The task is to find which of 12 crystals of space group Cmcm has a maximum atomic spin moment of 4.50 μB, within 0.20 μB. For this, the maximum atomic spin moment of one candidate after another is calculated with PBE+U, using VASP.

From earlier calculations, the volume per atom is already available for every candidate. These values are shown below.

| candidate | volume per atom (Å³) |
|---|---|
| EuIn4Cu | 24.68 |
| Cr2PtO5 | 12.03 |
| Sr2TaVO7 | 13.38 |
| HfCoAgF7 | 14.01 |
| Li2Ta2MnO7 | 11.55 |
| CsZrMnF7 | 16.45 |
| GdFe6SiGe5 | 14.06 |
| CaMgV2O6 | 10.86 |
| EuBiClO2 | 20.73 |
| EuFe6Si2Ge4 | 13.82 |
| EuHfTlF7 | 18.65 |
| Na3MnPtO4 | 14.50 |

In earlier results for crystals of space group Cmcm, crystals with a larger volume per atom mostly showed a larger maximum atomic spin moment. Candidates are therefore picked with this trend in mind.

To begin with, the maximum atomic spin moment of CaMgV2O6 is calculated. It is 0.99 μB. A larger volume per atom should bring the value up, so EuHfTlF7 is chosen, with 18.65 Å³. Its result is 6.74 μB. By a linear estimate through the last two points, a volume per atom of about 15.62 Å³ would be needed. Of the candidates not yet calculated, CsZrMnF7 comes nearest, at 16.45 Å³, and its result is 4.70 μB. This result lies within the tolerance, and the search among the crystals is stopped here after three runs.